Question: at which strain along [001] under uniaxial stress does the minimum optical phonon frequency of IrRuSi2 (P4/mmm) reach 90.5 cm⁻¹, within 0.5 cm⁻¹? Calculations with PBE in Quantum ESPRESSO 7.5 answer it. Runs are possible only at -1.5, 0, +1.5 and +3 %.

We start at +1.5 % and get 89.3 cm⁻¹.
The value lies below the target, and a single point gives no direction. We therefore try 0 % and get 91.9 cm⁻¹.
The target, 90.5 cm⁻¹, falls between two neighbouring settings, 0 % and +1.5 %. Neither result lies within the tolerance, so no setting fits. +1.5 % comes nearest with 89.3 cm⁻¹. By linear interpolation, the target corresponds to about +0.8 %.